This section looks for a Young's modulus of 265.9 GPa among 11 crystals of three elements, with a tolerance of 10.0 GPa. Calculations use PET-OMat-S in UPET 0.3.1 and are done one by one. The mean nearest-neighbour distance of each candidate is known from earlier calculations:

| candidate | structure | mean nearest-neighbour distance (Å) |
|---|---|---|
| InNi9Sn2 | P-6m2 | 2.4788 |
| Al2SbP | R3m | 2.4670 |
| ZrMoN2 | P312 | 2.2306 |
| V4CN3 | Pm-3m | 2.0675 |
| HfV3Si4 | Pm | 2.4652 |
| MnFeP2 | Pmn2_1 | 2.2526 |
| FeCoP | P-62m | 2.2122 |
| Hf4ZnAu | C2/m | 2.9398 |
| Ag2AuSb | P3m1 | 2.9364 |
| Fe2NiPt | C2/m | 2.5591 |
| ZnAl3Co12 | P4/mmm | 2.5241 |

For crystals of three elements, a larger mean nearest-neighbour distance mostly goes with a lower Young's modulus. The choice of candidate follows this.

The first candidate is Hf4ZnAu. Its Young's modulus comes out at 139.3 GPa. Too low. Next is Fe2NiPt, whose mean nearest-neighbour distance is smaller at 2.5591 Å. The result is 201.3 GPa. From a straight line through the last two points, the target lies near a mean nearest-neighbour distance of 2.1624 Å. We take FeCoP, at 2.2122 Å, and get 268.4 GPa. This meets the target of 265.9 GPa. The search ends here.